Searching crystals of space group P2/m that contain bromine for a wanted minimum direct gap

This search covers 8 crystals of space group P2/m that contain bromine. The goal is a minimum direct gap of 1.3 eV, within 0.1 eV. Candidates are calculated one at a time with HSE06@PBE in GPAW 26.7.0. The structures used here come from an earlier relaxation with PBE+D3(BJ).

Each candidate comes with a known mean atomic mass. Here are the values.

| candidate | mean atomic mass (u) |
|---|---|
| MgZnBr4 | 68.22 |
| LiInI2Br2 | 89.23 |
| TaAsBr8 | 89.51 |
| TaPBr8 | 85.12 |
| TaBiBr8 | 102.92 |
| CaCdBr4 | 78.68 |
| Mg2Br3Cl | 53.96 |
| TaSbBr8 | 94.19 |

Earlier results for crystals of space group P2/m that contain bromine show a trend. Those with a higher mean atomic mass mostly have a smaller minimum direct gap. We use this to choose the next candidate.

The first candidate is MgZnBr4. Its minimum direct gap comes out as 4.5 eV. This is too high. So we pick a crystal with a higher mean atomic mass: TaSbBr8, with 94.19 u. It gives 1.2 eV. TaSbBr8 meets the target with 1.2 eV. The search took two runs.